Screening of films with (10-10) faces for a given ionisation energy

We looked for an ionisation energy of 4.766 eV, within 0.090 eV, among 12 films with (10-10) faces. One candidate at a time was calculated with PBEsol in the unnamed plane-wave code. The table below lists the band gap of each candidate, taken from earlier calculations.

| candidate | crystal structure | film | band gap (eV) |
|---|---|---|---|
| AlP(10-10) | wurtzite | 10.0 Å | 1.745 |
| AlCuO2(10-10) | P6_3/mmc | 12.3 Å | 1.496 |
| Ga4BN5(10-10) | – | 14 Å, B at the surface | 1.878 |
| Mg3N2(10-10) | P6_3/mmc | 12.0 Å | 0.314 |
| AlInO3(10-10) | P6_3/mmc | 8.5 Å | 1.413 |
| Ge3Sn(10-10) | P-3m1 | 3.6 Å, H-capped | 1.088 |
| Ga4InN5(10-10) | – | 14 Å, In at the surface | 0.550 |
| Mg2SnS3(10-10) | P-3m1 | 16.4 Å | 0.755 |
| Al3In3SbAs3P2(10-10) | P31m | 6.2 Å | 0.833 |
| ZrHfC2(10-10) | R-3m | 3.8 Å | 0.379 |
| ZnO(10-10) | wurtzite | 11.2 Å | 0.875 |
| ZnHgS2(10-10) | P6_3mc | 6.8 Å | 0.960 |

Earlier results for films with (10-10) faces show that those with a larger band gap mostly have a higher ionisation energy. This trend guides the choice of candidates.

For the first candidate, AlInO3(10-10), the ionisation energy came out as 5.778 eV. The value was too high. The next candidate, Al3In3SbAs3P2(10-10), has a smaller band gap of 0.833 eV, and it gave 5.305 eV. With the result above the target, we turned to Ga4InN5(10-10), whose band gap of 0.550 eV is smaller. It yielded 4.808 eV. It is therefore the crystal that was looked for. The search required three runs.